Target: a minimum direct gap of 5.55 eV, within 0.20 eV. Candidates: 14 crystals that contain oxygen. Each is calculated in turn with r2SCAN+D3(BJ) in VASP 6.6.1. Earlier calculations give the mean nearest-neighbour distance of each candidate:

| candidate | structure | mean nearest-neighbour distance (Å) |
|---|---|---|
| ZnSnO2 | Pm | 2.055 |
| LiGeBO4 | I-4 | 1.587 |
| ZnH2O2 | P-3m1 | 1.195 |
| SbPO4 | P2_1/m | 1.610 |
| Si3GeO8 | P3 | 1.618 |
| Mg2CdSn5O8 | Pm | 2.091 |
| MgSnO2 | P4/nmm | 2.043 |
| MgZrO3 | P4mm | 2.009 |
| Sb2S2O | C2/m | 2.285 |
| AlAgO2 | R-3m | 1.958 |
| LiAlO2 | R-3m | 1.946 |
| CO2 | R-3c | 1.167 |
| H5C5N3O | P-1 | 1.148 |
| ZnAl2O4 | spinel | 1.912 |

For crystals that contain oxygen, earlier results indicate that the minimum direct gap is mostly smaller where the mean nearest-neighbour distance is larger. The search uses this to decide which candidate to try.

1. The first candidate is MgZrO3. Its minimum direct gap is 3.16 eV.
2. The result is below the target. SbPO4 has a smaller mean nearest-neighbour distance (1.610 Å) and is tried next. It gives 5.00 eV.
3. The last two results, joined by a straight line, point to a mean nearest-neighbour distance of about 1.491 Å. LiGeBO4, at 1.587 Å, is the closest left. It gives 5.67 eV.

This is the crystal searched for. The search ends.